To identify which of 12 films with (111) faces had a surface energy of 1.34 J/m² within 0.09 J/m², the candidates were calculated individually with PET-MAD-S 1.6 in UPET.

Previously calculated values of the mean nearest-neighbour distance for the candidates were as follows.

| candidate | crystal structure | film | mean nearest-neighbour distance (Å) |
|---|---|---|---|
| Al(111) | fcc | 14.0 Å | 2.8244 |
| Mg3P2(111) | Pn-3m | 7.0 Å | 2.5125 |
| Pt3Rh(111) | Cu3Au type | 4.5 Å | 2.6709 |
| In(111) | bcc | 8.6 Å | 3.1163 |
| Mg3Bi(111) | Cu3Au type | 7.9 Å | 3.2093 |
| NiSi2(111) | fluorite | 9.3 Å | 2.3126 |
| Nb(111) | bcc | 4.8 Å | 2.5421 |
| TaCo3(111) | Cu3Au type | 4.2 Å | 2.3996 |
| LaBi3(111) | Cu3Au type | 8.7 Å | 3.3163 |
| Pd3Sn(111) | Cu3Au type | 9.3 Å | 2.7826 |
| In2Au(111) | antifluorite | 11.6 Å | 2.8321 |
| CoSi2(111) | fluorite | 9.2 Å | 2.2828 |

Earlier work on films with (111) faces had shown a general tendency for a larger mean nearest-neighbour distance to accompany a lower surface energy, and the search followed this tendency.

1. The first calculation, for Mg3P2(111), yielded 0.52 J/m².
2. Being too low, the result led to the choice of CoSi2(111), a crystal with a smaller mean nearest-neighbour distance of 2.2828 Å, which yielded 1.51 J/m².
3. By a linear estimate from the two latest results, the target corresponds to a mean nearest-neighbour distance of about 2.3222 Å. The closest remaining candidate, NiSi2(111) at 2.3126 Å, yielded 1.29 J/m².

This result identified the crystal that had been sought, after three runs.